We want a crystal with a volume per atom of 16.014 Å³, within 0.900 Å³, from a list of 14 crystals that contain calcium. Method: PET-OMAD-S, program: UPET 0.3.1, one candidate per run. For guidance, the mean atomic mass of each candidate, already known:

```
candidate             structure  mean atomic mass (u)
CaWO4                    I4_1/a                  48.0
CaPb3S4                   Pm-3m                  98.7
Sr2CaV2O7                  Amm2                  35.8
CaBe2P2                   P-3m1                  24.0
SrCa7                     P-6m2                  46.0
Ca2Li2AsP                  Pmm2                  33.3
Sr2CaMgCu4Sb4              C2/m                  81.7
Ca2TiSiO6                P4/mmm                  25.2
CaHgAs                    P-62m                 105.2
Ca2ZnWO6                  Fm-3m                  42.5
Ca3AsP                    Pm-3m                  45.2
CsCaH3         cubic perovskite                  35.2
K2Ca2SbAs                  P4mm                  59.2
BaCa3S4                   Pm-3m                  48.2
```

Among crystals that contain calcium, a higher mean atomic mass mostly goes with a larger volume per atom in earlier results. We use that to guide the choice. We started with CaHgAs. Its volume per atom comes out at 23.322 Å³. The last result is above the target, so the search moves to a lower mean atomic mass. Sr2CaMgCu4Sb4, with 81.7 u, gives 22.778 Å³. Since the value exceeds the target, the next candidate is K2Ca2SbAs, whose mean atomic mass is lower at 59.2 u. Its result is 35.142 Å³. Not what the rule of thumb predicted: K2Ca2SbAs is further off. Mean atomic mass isn't everything here. On to the next. Since the value exceeds the target, the next candidate is CaBe2P2, whose mean atomic mass is lower at 24.0 u. Its result is 15.613 Å³. That settles it: this is the crystal we were looking for.